The question was at which pressure the density of CdZnS2 (P-4m2) reaches 4.75 g/cm³, within 0.01 g/cm³. I answered it with PBE+D3 calculations in CP2K. The setup allows runs at 0, 1.5, 3 and 4.5 GPa, but not at any other setting.

The first run, at 0 GPa, gave 4.48 g/cm³. With the current value too low, and given that pressure raises the density, the sensible next step was 1.5 GPa. It produced 4.58 g/cm³.

The last two runs, joined by a straight line, point to roughly 4.1 GPa. I used 4.5 GPa, the closest available, and it gave 4.75 g/cm³. Since that falls inside the tolerance, no further runs were needed. In total it took three runs.